To find the pressure that brings the Poisson's ratio of HfC (rock salt) to 0.232 (within 0.001), I ran a series of PET-OMAD-S calculations with UPET. For this one, runs can be done at 0, 4, 8 and 12 GPa and nowhere in between.

The first run, at 4 GPa, gives 0.223.
Too low, but a single run doesn't show the trend. A second run at 0 GPa gives 0.215.
Drawing a straight line through the last two points puts the target near 8.5 GPa. The closest setting I can use is 8 GPa, and it gives 0.232.
That is within the tolerance, so the search stops here.